## The density of crystals with the zinc-blende structure and a search for a target value

This part looks for a crystal among 12 crystals with the zinc-blende structure whose density is 4.11 g/cm³, with a tolerance of 0.30 g/cm³. Candidates are calculated one after the other with PBE, using the unnamed plane-wave code. Before the search starts, the mean atomic mass of each candidate is known. The values are given below.

| candidate | mean atomic mass (u) |
|---|---|
| BBi | 109.89 |
| FePt | 125.46 |
| CdCl | 73.93 |
| WO | 99.92 |
| YSb | 105.33 |
| CdI | 119.66 |
| YNb | 90.91 |
| KI | 83.00 |
| AuBi | 202.97 |
| TaSb | 151.35 |
| AlNi | 42.84 |
| NbTe | 110.25 |

Previous results for crystals with the zinc-blende structure indicate that the density is mostly higher where the mean atomic mass is higher. This relation guided the search. The first calculation is for CdCl and gives 3.47 g/cm³. This is too low, so the next candidate has a higher mean atomic mass: KI, with 83.00 u. It gives 2.16 g/cm³. Against the rule of thumb, KI gives a value further from the target. So the mean atomic mass is only a rough guide, and more candidates are tried. Since the result is below the target, a crystal with a higher mean atomic mass is chosen next. This is YSb, whose mean atomic mass is 105.33 u, and it gives 4.17 g/cm³. This is within the tolerance of the target, so this crystal is the one that was looked for.